# Strain along [001] under uniaxial stress needed for a given density in PtMo (Pmma)

PtMo (Pmma): the strain along [001] under uniaxial stress that gives a density of 16.284 g/cm³ within 0.008 g/cm³ is sought. Each run uses PBEsol in the unnamed plane-wave code. The grid of settings is fixed at -1, -0.5, 0, +0.5 and +1 %, so every run has to use one of these.

At -1 % the result is 16.324 g/cm³. Current result: too high. Because stretching a crystal usually lowers its density, 0 % is the setting to try next. The run gives 16.244 g/cm³. A straight line through the last two runs reaches the target near -0.50 %. Nearest available setting -0.5 % gives 16.283 g/cm³. This result is close enough to 16.284 g/cm³, and the search ends.